### SiGeO4 (P2_1/c): locating a target band gap as a function of strain along [001] under uniaxial stress

The strain along [001] under uniaxial stress required for the band gap of SiGeO4 (P2_1/c) to reach 3.79 eV, within a tolerance of 0.01 eV, is located by a series of r2SCAN runs in VASP 6.6.1. No settings other than 0, +0.75, +1.5 and +2.25 % were available for the calculations.

The search is started at 0 %, where 3.90 eV is obtained. The value from the first run at an extreme setting was found to be too high, which left settings on one side only. +0.75 % was taken next and gave 3.86 eV. The target is estimated at roughly +2.06 % by a straight line through the last two points. The calculation is performed at the nearest available setting, +2.25 %, giving 3.80 eV. With this value, the target of 3.79 eV is reached within the tolerance after three runs, and the search was stopped.